Target: a density of 4.82 g/cm³ within 0.01 g/cm³ for Al2SbAs (P4/mmm). Variable: strain along [110] under uniaxial stress. Calculations: PBEsol, CP2K. Only the settings -1.2, 0, +1.2 and +2.4 % are available for calculation.

First result, at 0 %, is 4.85 g/cm³.
It is known that stretching a crystal usually lowers its density. With the value too high, the search moves to +1.2 %, which gives 4.82 g/cm³.
This is close enough to the target, and the search ends here after two runs.